Biaxial strain in the plane normal to [001] and the pressure of Cu3SbSe4 (I-42m)

The aim of this series of runs is to find the biaxial strain in the plane normal to [001] at which the pressure of Cu3SbSe4 (I-42m) reaches 1.1 GPa, within 0.1 GPa. Each run is a PBEsol calculation in the unnamed plane-wave code. The settings available for runs are -3, -2.25, -1.5 and −0.75 %, and each run uses exactly one of them.

Starting at −1.5 %, the value obtained is 0.7 GPa. The result up to here was too low. Given that stretching a crystal lowers the pressure in it, the appropriate next setting was −2.25 %, and it gave 1.0 GPa. This meets the target of 1.1 GPa within the tolerance, and the search stopped after two runs in total.